## Finding a crystal with a set minimum optical phonon frequency among crystals of space group Imm2

Which of 15 crystals of space group Imm2 has a minimum optical phonon frequency of 32 cm⁻¹, within 3 cm⁻¹? The minimum optical phonon frequency is calculated with PBEsol in VASP, one candidate at a time. From previous calculations, the volume per atom of each candidate is as follows.

```
candidate    volume per atom (Å³)
Cu2GeSe3                    21.21
Al3GaInAs5                  23.86
Si9C                        17.70
MgZn3CdSe5                  24.23
MgZnHg3Te5                  32.95
AlGaInAs3                   24.51
InAgBi                      24.00
Al2InAs3                    24.51
Ga2InSb2As                  28.47
Si4GePb                     23.18
Al2Ga3As2P3                 21.22
LuScInN3                    12.26
GaIn2Sb2P                   29.32
AlGa2P2N                    16.59
Si9Ge                       20.30
```

In earlier results for crystals of space group Imm2, a lower minimum optical phonon frequency was mostly found together with a larger volume per atom. This steers the choice. Run 1: LuScInN3, with a minimum optical phonon frequency of 108 cm⁻¹. Since the last result is too high, tried Al2InAs3 (a larger volume per atom, 24.51 Å³) and got 65 cm⁻¹. Going to a larger volume per atom because the value is too high: GaIn2Sb2P, volume per atom 29.32 Å³, result 33 cm⁻¹. This is the crystal sought (target 32 cm⁻¹). Search stopped after three runs.